This search aimed to find the strain along [0001] under uniaxial stress that brings the transverse strain of In2AsP (R3m) to −0.11 %, within 0.02 %. All runs used PBEsol in VASP. The possible settings were -1, -0.5, +0.5 and +1 %, and runs were restricted to these.

The search began at −1 %. The result was 0.23 %.

Because a crystal that is stretched in one direction usually shrinks across it and the last result was too high, the next setting followed directly: +0.5 %. Its run gave −0.11 %.

That result met the target of −0.11 %, and no further runs were made.